Finding the strain along [0001] under uniaxial stress that brings NbAl10W (P312) to a chosen mean nearest-neighbour distance

We look for the strain along [0001] under uniaxial stress that brings the mean nearest-neighbour distance of NbAl10W (P312) to 2.757 Å, within 0.002 Å, using PET-OMat-S calculations in UPET. We can compute the crystal only at -3, -2, -1 and 0 %.

Starting at -3 %, we get 2.726 Å.

So far the result is too low, and physics points the way: stretching a crystal usually moves its atoms apart. The search therefore tries -1 % and obtains 2.756 Å.

This one is within the tolerance, and the search finishes.